At what biaxial strain in the (001) plane does the in-plane stress of Bi2SeO2 (I4/mmm) reach 2.910 GPa, within 0.300 GPa? We answer this with PBEsol calculations in SIESTA. Keep the available settings in mind. They are -1.6, -0.8, +0.8 and +1.6 %, and nothing in between.

First run: at -0.8 %, we get -1.650 GPa. With the value too low, we look to what we know: more stretching needs more tensile stress. This points to +0.8 %, which gives 1.590 GPa. A straight line through the last two points meets the target at roughly +1.45 %. So we try +1.6 % next. The result is 3.034 GPa. Good, that is within the tolerance. No more runs are needed.

The table below lists all of these runs, in the order they were made.

```
strain (%)  in-plane stress (GPa)
-0.8                       -1.650
0.8                         1.590
1.6                         3.034
```